## How the band gap of VTl3Se4 (I-43m) depends on biaxial strain in the (001) plane: status of the search

The aim of this search is the biaxial strain in the (001) plane that brings the band gap of VTl3Se4 (I-43m) to 1.478 eV within 0.020 eV. All runs use PBEsol in GPAW 26.7.0. Runs are possible only at -4.5, -3, -1.5 and 0 %, so the answer has to come from these settings.

I started at -3 %, which gives 1.291 eV. That is too low, but from one run I cannot yet say which way the setting should change. A second run at -1.5 % gives 1.397 eV. Fitting a line to the last two runs puts the target at about -0.4 %, so I went to 0 % as the nearest setting. It gives 1.489 eV. This meets the target within the tolerance, so I concluded the search after three runs.